Calculations with LDA in ABINIT are used to find, among 10 crystals that contain tantalum, one whose minimum direct gap equals 1.71 eV within 0.08 eV. One candidate is calculated at a time. Each candidate's mean nearest-neighbour distance has already been calculated. The values are given in the table below.

| candidate | mean nearest-neighbour distance (Å) |
|---|---|
| TaGaPt (half-Heusler) | 2.573 |
| TaRuP (half-Heusler) | 2.491 |
| TaRuBi (half-Heusler) | 2.681 |
| TaRuAs (half-Heusler) | 2.539 |
| TaRuSb (half-Heusler) | 2.633 |
| TaAlPt (half-Heusler) | 2.582 |
| Sr2TaAlO6 (Fm-3m) | 2.056 |
| TaTlPt (half-Heusler) | 2.681 |
| TaInPt (half-Heusler) | 2.658 |
| Ta2PbO6 (P-31m) | 2.028 |

For crystals that contain tantalum, earlier results indicate that mean nearest-neighbour distance and minimum direct gap mostly move in opposite directions. Candidates with a larger mean nearest-neighbour distance are therefore expected to have a smaller minimum direct gap.

1. The first calculation, for TaGaPt, yields 0.95 eV.
2. Since the result is below target, TaRuP is chosen for its smaller mean nearest-neighbour distance of 2.491 Å. It gives 1.70 eV.

With this result the target of 1.71 eV is met within the tolerance, and this crystal is therefore the answer.